The aim here is to find the biaxial strain in the (0001) plane at which GaSe (P6_3/mmc) has a density of 4.90 g/cm³, within 0.01 g/cm³, using PBE+D3(BJ) calculations in ABINIT 10.8.3. The permitted settings are fixed at -0.8, 0, +0.8 and +1.6 %, and no other values can be requested.

We start at 0 %, which gives 5.02 g/cm³. At this point the result is too high. It is known that stretching a crystal usually lowers its density, so the search moves to +0.8 %, obtaining 4.96 g/cm³. The last two runs, joined by a straight line, point to about +1.60 %. Running at the nearest available setting, +1.6 %, gives 4.90 g/cm³. With this value inside the tolerance, the workflow finishes.

Each run discussed in this section appears in the table below, listed in the order in which it was made.

| strain (%) | density (g/cm³) |
|---|---|
| 0 | 5.02 |
| 0.8 | 4.96 |
| 1.6 | 4.90 |